This search looks for a crystal with a lattice parameter a of 6.3673 Å, within 0.0600 Å, among 13 crystals with the zinc-blende structure. Each candidate in turn gets a revTPSS calculation in VASP. The mean atomic mass of each candidate is already known and appears in the table below.

```
candidate	mean atomic mass (u)
TiGe	60
GaAs	72
ZrTe	109
BeSe	44
TaGe	127
CuI	95
AlP	29
CuCl	49
NbN	53
GePb	140
GaP	50
PtSi	112
ZnO	41
```

The choice follows a trend in earlier results for crystals with the zinc-blende structure: where the mean atomic mass is higher, the lattice parameter a is mostly larger as well. A calculation on PtSi opens the search and returns 5.3716 Å. This is too low, so the next candidate has a higher mean atomic mass: GePb, at 140 u. It gives 6.3724 Å. This crystal matches the target of 6.3673 Å, so no further candidate is needed.